**Finding the pressure at which H4C9N2O (C2/m) reaches the wanted band gap**

We want to know at which pressure the band gap of H4C9N2O (C2/m) comes to 1.28 eV, give or take 0.02 eV. The calculations were done with r2SCAN+D3(BJ) in the unnamed plane-wave code. I should say that runs are possible at 0, 2, 4 and 6 GPa and at nothing in between.

Starting at 0 GPa, the result was 1.71 eV. Next comes 2 GPa, with a result of 1.53 eV. The reason for this choice is that the first run, at an end of the available settings, gave a value that was too high, which leaves only one side open. Going by a straight line through the last two points, the target should be reached near 4.8 GPa. The nearest available setting, 4 GPa, gave 1.40 eV. A linear estimate from the last two runs gives about 5.8 GPa. The next run was therefore at 6 GPa, the nearest available setting, with a result of 1.29 eV. With 1.29 eV at 6 GPa, the target is met. In all, this took four runs.